### Selecting among crystals that contain zinc by band gap

The aim is a crystal among 13 crystals that contain zinc whose band gap is 0.573 eV, within 0.040 eV. The band gap is obtained with PBE+D3(BJ) in CP2K for one candidate after another.

Earlier calculations provide the formation energy of all candidates. They are listed here.

| candidate | structure | formation energy (eV/atom) |
|---|---|---|
| SrCa3Zn2N4 | Amm2 | -0.7450 |
| CaZnAsI | Pmm2 | -0.7325 |
| Zn5CdSe6 | Amm2 | -0.3164 |
| Mg2ZnCl6 | C2/m | -1.7122 |
| SrZnAsI | Pmm2 | -0.7277 |
| ZnHgTeS | P-4m2 | -0.4035 |
| Zn3As2 | Pn-3m | 0.0882 |
| MgZn2CdO4 | Cm | -1.5907 |
| ZnSn3O4 | P4mm | -1.1734 |
| ZnSnAs2 | P3m1 | -0.0790 |
| Zn6SeSO4 | P-3m1 | -0.9103 |
| Zn3Te2Se | P3m1 | -0.4725 |
| LaZn2Al2 | P-3m1 | -0.0733 |

The choice among crystals that contain zinc is guided by earlier results. Within crystals that contain zinc, a higher formation energy mostly comes with a smaller band gap.

MgZn2CdO4 comes first and gives a band gap of 0.720 eV. The result exceeds the target. ZnSn3O4, whose formation energy is higher at -1.1734 eV/atom, follows and gives 0.552 eV. The crystal matches the target of 0.573 eV. The search ends after two runs.